**Share of Zn replaced by Cd as a handle on the volume per atom of MgZn5O6 (P31m)**

So, for MgZn5O6 (P31m), we're looking for the share of Zn replaced by Cd where the volume per atom comes out at 16.112 Å³, within 0.200 Å³. Each run is a SevenNet-0 calculation in SevenNet. Our options for the calculation are 0, 20, 60, 80 and 100 %. Any answer has to be one of these.

At 80 %, the first calculation comes out at 15.291 Å³. This falls short of the target. One result alone doesn't tell us which way to go, so a second run at 60 % follows and gives 14.506 Å³. Since that was the wrong way, the next setting is 100 %, on the other side, with 16.150 Å³. That is within the tolerance, so we stop.

Putting it all together, this table has each run in sequence, first to last.

| share replaced (%) | volume per atom (Å³) |
|---|---|
| 80 | 15.291 |
| 60 | 14.506 |
| 100 | 16.150 |